We look for the share of Ge replaced by Si that gives NbCoGe (half-Heusler) a mean nearest-neighbour distance of 2.4203 Å, within 0.0020 Å, using PBEsol calculations in GPAW. Keep in mind that calculations are possible at 0, 25, 50, 75 and 100 % only.

The first run, at 50 %, gives 2.4244 Å. At this point the result is too high, but one run cannot show the direction. A second run at 0 % yields 2.4441 Å. Wrong direction. On the other side, at 75 %, the result is 2.4148 Å. No setting meets the tolerance. The target of 2.4203 Å lies between the results for 50 % and 75 %, two neighbouring settings, but neither is close enough. The closer one is 50 %, with 2.4244 Å. A straight line between the two results reaches 2.4203 Å at about 61 %.